## Finding the biaxial strain in its plane at which NbSnSe4 (single layer) reaches a chosen film height

Using GPAW with r2SCAN, several runs were made to find the biaxial strain in its plane at which NbSnSe4 (single layer) has a film height of 3.033 Å, allowing a difference of 0.005 Å. It should be kept in mind that runs are possible only at 0, +1, +2 and +3 %.

The first run, at 0 %, gives 3.100 Å. Since the first result was too high and it came from the setting at the very end of the range, the search had to move in the only direction left. This led to +1 %, which gave 3.067 Å.

Following a straight line through the last two points, the target should be reached at about +2.0 %. At +2 %, the closest setting available, the result is 3.033 Å. With this value inside the tolerance, the search is finished.

To make the steps easier to follow, every run described above is listed in the table below in the order it was made.

| strain (%) | height (Å) |
|---|---|
| 0 | 3.100 |
| 1 | 3.067 |
| 2 | 3.033 |